The aim is to find, among 10 crystals that contain aluminium, one with a density of 3.98 g/cm³, to within 0.08 g/cm³. Candidates are calculated one after another with SevenNet-l3i5, using SevenNet 0.13.0. The mean atomic mass of each candidate is already known and is listed below.

```
candidate,structure,mean atomic mass (u)
Sc2Al2InN5,C2/m,32.9
ScAlGa2N4,Cm,33.4
YScAl2O6,P2_1/c,28.4
Al3NiN,Pm-3m,30.7
InAlN2,P3m1,42.5
TiAlGa2O6,R3,31.0
VAlCu4O8,P2/m,32.9
Al2GaInAs2P2,R3m,56.3
VAlCu4O6,F222,35.7
Y2AlRe2Sb,Amm2,116.5
```

Earlier results for crystals that contain aluminium show that those with a higher mean atomic mass mostly have a higher density. This guides the choice of the next candidate. The search begins with Al3NiN, whose density is 4.30 g/cm³. That is above the target, so the next candidate has a lower mean atomic mass: YScAl2O6, at 28.4 u. It gives 4.01 g/cm³. That matches the target 3.98 g/cm³ within the tolerance, and the search ends after two runs.